We searched for the strain along [100] under uniaxial stress that gave ZrO2 (Pca2_1) a density of 6.124 g/cm³, within 0.007 g/cm³. The calculations used PBEsol in ABINIT. Runs were possible only at -2.4, -1.2, 0, +1.2 and +2.4 %.

The search began at 0 %, which gave 6.088 g/cm³. So far the result was too low. It is known that stretching a crystal usually lowers its density. That pointed to -2.4 % as the next setting. The run gave 6.157 g/cm³. A straight line through the last two runs reached the target at about -1.3 %. The nearest available setting was -1.2 %. It gave 6.122 g/cm³. This lay within the tolerance of the target, so we stopped.

For reference, every run is listed below in the order it was made.

| strain (%) | density (g/cm³) |
|---|---|
| 0 | 6.088 |
| -2.4 | 6.157 |
| -1.2 | 6.122 |